### Screen of crystals of space group C2/c by band gap

For 17 crystals of space group C2/c, the question is which one has a band gap of 2.351 eV, give or take 0.200 eV. The band gap of each candidate is calculated in turn with PBE in CP2K 2026.2.

The following table lists the known mean atomic mass of each candidate.

| candidate | mean atomic mass (u) |
|---|---|
| AuSbS3 | 82.98 |
| LiTaGeO5 | 42.56 |
| Y2GeO5 | 41.30 |
| K2HfF6 | 41.19 |
| SnO2 | 50.24 |
| HfSi2O6 | 36.74 |
| Ga2Ge2O7 | 36.06 |
| ScCuSi2O6 | 26.07 |
| KCrS2 | 38.80 |
| HfTaVC3 | 74.40 |
| Sc2Ge2O7 | 31.56 |
| ScAlInN3 | 38.13 |
| ScCuW2O8 | 50.35 |
| Li2WO3 | 40.95 |
| Li6Hf2O7 | 34.04 |
| Ca3Sc2N4 | 29.57 |
| Sc3InN4 | 38.21 |

Within crystals of space group C2/c, earlier results point to a smaller band gap for those with a higher mean atomic mass, in most cases. This serves as a guide in the search.

First in line is Li2WO3, with a band gap of 0.000 eV.

Too low. The search turns to ScCuSi2O6, whose mean atomic mass of 26.07 u is lower, and finds 2.712 eV.

Drawing a straight line through the last two points, the target lies near a mean atomic mass of 28.05 u. The closest candidate left is Ca3Sc2N4, at 29.57 u, with a result of 2.300 eV.

The search ends here, since this crystal meets the target of 2.351 eV.